Ti2SiSnO8 (Pmmm): adjusting pressure to obtain a required density

For Ti2SiSnO8 (Pmmm), the question is which pressure yields a density of 4.961 g/cm³, within 0.020 g/cm³. The answer is sought through SevenNet-0 calculations performed with SevenNet 0.13.0. The admissible settings are limited to 0, 4, 8 and 16 GPa.

A first calculation is made at 0 GPa, with the result 4.830 g/cm³. At this stage the result is too low. It is known that pressure raises the density. The search therefore moves to 4 GPa, where the value is 4.917 g/cm³. Moving further in the same direction, the next run is made at 16 GPa, with the result 5.149 g/cm³. The straight line through the previous two results meets the target at about 6.3 GPa. Taking the nearest available setting, 8 GPa, the value obtained is 4.999 g/cm³. Although the target of 4.961 g/cm³ lies between the results for the neighbouring settings 4 GPa and 8 GPa, neither is within the tolerance. The closest result belongs to 8 GPa, namely 4.999 g/cm³. By linear interpolation, the target would be reached at approximately 6.1 GPa.